## Finding the strain along [010] under uniaxial stress at which CoRu3 (Imm2) reaches a target density

To find the strain along [010] under uniaxial stress that gives CoRu3 (Imm2) a density of 11.345 g/cm³ (within 0.020 g/cm³), I ran a series of PET-OMat-S calculations in UPET. The set of settings is fixed at -3, -1.5, 0, +1.5 and +3 %, and runs outside that set are not possible.

Starting at 0 %, the calculation gives 11.545 g/cm³. So far the result is too high, and because stretching a crystal usually lowers its density, the search moves to +3 %. That run gives 11.358 g/cm³. This result is close enough to 11.345 g/cm³, and the search ends after two runs.